At which biaxial strain in the (001) plane does the minimum direct gap of AlGaWO6 (P-42_1m) reach 1.250 eV, within 0.007 eV? PBE calculations in CP2K answer this. You can run the calculation at -1, -0.5, 0, +0.5 and +1 %, but at no other setting.

Starting point: 0 %, giving 1.288 eV.

That is too high, and one run does not show which way to go, so a second run follows at +1 %: 1.355 eV.

A straight line through the last two runs reaches the target near -0.57 %. The nearest available setting is -0.5 %, which gives 1.255 eV.

That meets the target 1.250 eV within the tolerance. Search complete after three runs.